Finding a crystal with a given effective electron mass among sheets that contain tellurium

I wanted to find which of 10 sheets that contain tellurium has an effective electron mass of 0.08 mₑ, within 0.01 mₑ, calculating the effective electron mass for one candidate at a time with PBE+D3(BJ) in CP2K 2026.2.

The band gap of each candidate is known from earlier calculations and is listed below.

| candidate | form | band gap (eV) |
|---|---|---|
| BiSbTe2Se | 3 layers | 0.34 |
| GaIn3Te2Se2 | 2 layers | 0.70 |
| BiSbTe3 | 3 layers | 0.34 |
| AlGaIn2Te2Se2 | 2 layers | 0.84 |
| Sb6Te6Se2S | 2 layers | 0.39 |
| In4TeSe2S | single layer | 1.43 |
| BiSb5Te9 | single layer | 0.73 |
| BiSb3Te2Se4 | single layer | 0.88 |
| Sb2Te3 | single layer | 0.76 |
| GaInTeSe | single layer | 1.30 |

Earlier results for sheets that contain tellurium link the two properties: a larger band gap mostly means a larger effective electron mass. I pick the candidate accordingly. My first calculation was for Sb6Te6Se2S. It gave 0.11 mₑ. To bring the value down, I picked BiSbTe2Se, with a smaller band gap (0.34 eV), and got 0.08 mₑ. That matches the target of 0.08 mₑ within the tolerance, so this is the crystal I was after.